Using PET-MAD-S 1.6+D3(BJ) in UPET, we look for a crystal with a formation energy of -0.63 eV/atom, within 0.02 eV/atom, among 11 crystals that contain indium. The candidates are calculated one by one. For every candidate, the mean atomic mass is known in advance. Here are the values:

```
candidate,mean atomic mass (u)
AlGaInSb3 (Imm2),96.1
Ga3InSe4 (P3m1),80.0
Al2Ga3InN6 (P1),38.5
GaIn3P4 (P-43m),67.3
Al2In2SbAs2P (Pm),73.3
Sc4AlGaIn2N8 (Cm),38.6
In8Te2Se3S3 (Pm),94.2
In5As3P2 (Imm2),86.1
Sr2InSbN4 (C2/m),58.5
Al4In3As2P5 (Cm),54.1
Ga3In2P5 (C2),59.4
```

Earlier results tell us something useful here: among crystals that contain indium, the formation energy is mostly higher when the mean atomic mass is higher. The choice of candidates follows this trend.

For Ga3InSe4, our first candidate, the calculation gives -0.67 eV/atom. Since we are below the target, we move to a higher mean atomic mass and try In8Te2Se3S3, with a mean atomic mass of 94.2 u. This gives -0.64 eV/atom. That meets the target of -0.63 eV/atom within the tolerance, so this is the crystal we wanted.